Picking one of the films with (001) faces by its density of states near the Fermi level

Question: which of these 14 films with (001) faces reaches a density of states near the Fermi level of 1.15 states/eV per atom, within 0.08 states/eV per atom? We answer it with r2SCAN+SOC in the unnamed code, one candidate per run. Earlier calculations provide one more number per candidate, the mean nearest-neighbour distance. See the table.

| candidate | crystal structure | film | mean nearest-neighbour distance (Å) |
|---|---|---|---|
| ZrN(001) | rock salt | 13.7 Å | 2.2365 |
| HfC(001) | rock salt | 13.9 Å | 2.2728 |
| InTe(001) | rock salt | 18.9 Å | 3.0814 |
| AlAu2(001) | – | 9 Å, Au at the surface | 2.7129 |
| Nb2W(001) | I4/mmm | 19.4 Å | 2.7675 |
| HfTi4N4(001) | I4/m | 8.4 Å | 2.0491 |
| Ta4NbC4(001) | I4/m | 4.4 Å | 2.1483 |
| CaRu4Sn6(001) | I-42m | 14.7 Å | 2.6707 |
| ThB12(001) | Fm-3m | 7.6 Å | 1.7628 |
| HfTa2C3(001) | I4/mmm | 13.5 Å | 2.1922 |
| Nb(001) | bcc | 11.4 Å | 2.7914 |
| YSc(001) | – | 10 Å, Sc at the surface | 3.3012 |
| Pd(001) | fcc | 9.8 Å | 2.7485 |
| Y(001) | – | 10 Å, Y at the surface | 3.4739 |

We use a trend from earlier results. In films with (001) faces, a larger mean nearest-neighbour distance usually comes with a higher density of states near the Fermi level. We start with HfC(001). Its density of states near the Fermi level comes out as 0.11 states/eV per atom. This is too low. So we pick a crystal with a larger mean nearest-neighbour distance: Nb(001), with 2.7914 Å. It gives 1.13 states/eV per atom. This matches the target of 1.15 states/eV per atom. The search ends here.